## Target density for H11C19 (P2_1/c): a search over pressure

The aim of this search is to find the pressure at which the density of H11C19 (P2_1/c) reaches 1.356 g/cm³, within 0.008 g/cm³. Each setting is checked by a calculation with r2SCAN+D3(BJ) in the unnamed plane-wave code. No runs can be made between the listed settings, which are 0, 0.5, 1 and 2 GPa.

The search begins at 0 GPa, where the calculation gives 1.299 g/cm³. The value obtained so far is too low. Because pressure raises the density, the search moves to 0.5 GPa, which gives 1.353 g/cm³. This meets the target within the allowed tolerance, and the search ends with two runs in total.